# Selecting a crystal with a target density from crystals that contain carbon

This section seeks, among 8 crystals that contain carbon, a crystal whose density equals 10.9 g/cm³ to within 0.4 g/cm³, with each candidate calculated in turn using r2SCAN+D3(BJ) as implemented in VASP.

Already known for each candidate is the mean atomic mass, which the following table lists.

| candidate | structure | mean atomic mass (u) |
|---|---|---|
| CF4 | P1 | 17.6 |
| BiC | rock salt | 110.5 |
| HfMoC2 | P4/mmm | 74.6 |
| PH12C6SN3 | R3m | 8.2 |
| SiC | wurtzite | 20.0 |
| Si8HC8 | Pm | 18.9 |
| H4C | P1 | 3.2 |
| Si16C | P1 | 27.1 |

The choice of candidates is guided by earlier results for crystals that contain carbon, in which the density is mostly higher where the mean atomic mass is higher. For the first candidate, Si16C, the result is 2.4 g/cm³. The result is too low, so a candidate with a higher mean atomic mass is needed, and BiC, at 110.5 u, gives 11.1 g/cm³. With this result, the crystal in question is identified as the one that was sought, after two runs in total.